On the dependence of the density of ZnO (wurtzite) on biaxial strain in the (10-10) plane

The aim is to find, by calculation with AM05 in SIESTA, the biaxial strain in the (10-10) plane for which the density of ZnO (wurtzite) equals 5.677 g/cm³ within 0.006 g/cm³. Calculations are available at -0.8, 0, +0.8 and +1.6 % and at no other settings.

At 0 %, the starting point, the result is 5.724 g/cm³. So far the result is too high. It is known that stretching a crystal usually lowers its density, and this points the search toward +1.6 %. The value there is 5.644 g/cm³. Fitting a straight line to the last two runs gives an estimate of about +0.94 % for the target. With +0.8 % as the nearest available setting, the result is 5.678 g/cm³. With this result inside the tolerance, the search stops here, having taken three runs.